Calculations with r2SCAN+D3(BJ) in VASP determine which number of layers brings the band gap of WMoTe4 (Cm) to 0.97 eV, within 0.01 eV. The available settings are restricted to 1, 2, 3 and 4 layers.

At 2 layers, the first calculation yields 1.10 eV.

This is above the target. One run does not show which direction lowers the value, so a second run is made at 1 layer. It gives 1.16 eV.

That step went the wrong way. The next run, at 3 layers, lies on the other side and gives 1.04 eV.

The value approached the target but did not reach it. The next setting, 4 layers, lies further on and gives 0.97 eV.

That lies within the tolerance, so no further run is needed. Total: four runs.

The table that follows summarizes every run, in the order in which it was made.

\begin{tabular}{lr}
\hline
layers & band gap (eV) \\
\hline
2 & 1.10 \\
1 & 1.16 \\
3 & 1.04 \\
4 & 0.97 \\
\hline
\end{tabular}